Starting from 11 crystals that contain oxygen, candidates were calculated one by one with HSE06@PBE in GPAW to find one with a band gap of 3.50 eV, within 0.10 eV. The crystal structures had been relaxed with PBEsol before these calculations. The following table lists the mean atomic mass of each candidate, which was known before any calculation.

```
candidate   structure  mean atomic mass (u)
SiSn3O8            P2                    43
Li2MgC2O6         R-3                    14
WBi2O6           Cmce                    78
BaCaZr2O6      P4/mmm                    46
BaSrZrHfO6   P4_2/mmc                    59
SrSnO2         P2_1/c                    60
SiGeO4         P2_1/c                    27
HfGePbO6           P2                    62
ZrHfPb2O6      P4/mmm                    78
Bi2SO2          P-3m1                    96
YAuSO            P3m1                    83
```

Candidates were chosen using a trend seen in earlier results for crystals that contain oxygen, where a higher mean atomic mass mostly came with a smaller band gap. The search started from BaCaZr2O6, which gave 5.13 eV. This was too high, so a crystal with a higher mean atomic mass came next: ZrHfPb2O6, with a mean atomic mass of 78 u. It gave 3.51 eV. With this, the crystal matching 3.50 eV had been found, after two runs.